# Finding a target mean nearest-neighbour distance among crystals that contain indium

Which of 11 crystals that contain indium has a mean nearest-neighbour distance of 2.04 Å, within 0.05 Å? I calculated the mean nearest-neighbour distance with PET-OMat-S in UPET, one candidate at a time.

The table below gives the known mean atomic mass of every candidate.

| candidate | mean atomic mass (u) |
|---|---|
| Al2In4As3P3 (Pmm2) | 69.2 |
| YInSi2O7 (C2) | 33.8 |
| CsRbInAgCl6 (F-43m) | 65.4 |
| Al2In5Sb2N5 (R3m) | 67.3 |
| NaInTe2 (R-3m) | 98.3 |
| La2MgIn9 (P-3m1) | 111.3 |
| InBSb2 (P-4m2) | 92.3 |
| Al2GaInAsP3 (Pmm2) | 50.8 |
| Mg2InTlH6 (P4/mmm) | 37.4 |
| YSc2In3N6 (C2) | 50.6 |
| InCo2CuO4 (C2/m) | 45.0 |

Among crystals that contain indium, earlier results show that those with a higher mean atomic mass mostly have a larger mean nearest-neighbour distance. I used this to guide the choice.

For the first candidate, NaInTe2, the mean nearest-neighbour distance is 3.09 Å.

Since the result is too high, the next candidate has a lower mean atomic mass. I chose Mg2InTlH6 (37.4 u), which gives 2.17 Å.

Too high, so I looked for a lower mean atomic mass and took YInSi2O7 (33.8 u). The result is 1.75 Å.

I made three runs in total and did not find the crystal I was looking for. By the rule behind the search and the values obtained, its mean atomic mass should lie between 33.8 u and 37.4 u. None of the candidates left untried falls in that window. The nearest value came from Mg2InTlH6, with 2.17 Å.